Crystals of space group R-3m: identification of a crystal with a specified elastic constant C12

The search covers 11 crystals of space group R-3m, with the aim of finding an elastic constant C12 of 51.1 GPa (tolerance 6.0 GPa). Candidates were calculated one after another with PET-MAD-S 1.6 in UPET 0.3.1. The mean nearest-neighbour distance of each candidate, taken from earlier calculations, is listed below.

| candidate | mean nearest-neighbour distance (Å) |
|---|---|
| TiVGe2 | 2.510 |
| KYS2 | 2.873 |
| KTe2Se6 | 2.722 |
| CsRbBr2 | 3.526 |
| YAl4N5 | 2.093 |
| HfGe5N8 | 1.937 |
| Hf3Si3N8 | 1.883 |
| Cs2Rb2PI | 3.536 |
| Zr5SiN8 | 2.052 |
| Ag4AsF | 2.473 |
| NaInBr4 | 2.801 |

For crystals of space group R-3m, earlier results indicate that the elastic constant C12 tends to be lower when the mean nearest-neighbour distance is larger. This was used to select the next candidate. Starting with Cs2Rb2PI, the elastic constant C12 comes out as 7.7 GPa. The value lies below the target. KYS2, whose mean nearest-neighbour distance is smaller at 2.873 Å, was calculated next and gives 23.6 GPa. Since the value falls short of the target, TiVGe2 was taken next because of its smaller mean nearest-neighbour distance of 2.510 Å. The result is 47.0 GPa. This crystal meets the criterion, and the search stops here.